**Dependence of the density of CdPbSe2 (P6_3mc) on strain along [11-20] under uniaxial stress**

The question is at which strain along [11-20] under uniaxial stress the density of CdPbSe2 (P6_3mc) reaches 6.71 g/cm³, within 0.01 g/cm³. Calculations with PET-OMAD-S in UPET 0.3.1 answer it. Calculations are available only at -4.5, -3, -1.5 and 0 %, so the answer must be chosen from these settings.

The search begins at −4.5 % with a value of 6.83 g/cm³. It is known that stretching a crystal usually lowers its density. The present value is too high, so the search moves to −3 % and obtains 6.79 g/cm³. The last two points, joined by a straight line, meet the target at roughly 0.0 %. The closest available setting is 0 %, with a result of 6.71 g/cm³. With this result inside the tolerance, the search stops.